For BaHfN2 (R3m), the density depends on the biaxial strain in the (0001) plane. The search seeks a density of 7.238 g/cm³, within 0.030 g/cm³. The calculations use UPET with PET-MAD-S 1.6+D3(BJ). The possible settings are -2.4, -1.2, 0, +1.2 and +2.4 %. Values between them were not calculated.

The search starts at 0 %. This gives 7.374 g/cm³.

The last result was too high. In general, stretching a crystal usually lowers its density. This led to +1.2 % as the next setting, with a result of 7.244 g/cm³.

The result lies within the tolerance. No further runs were needed.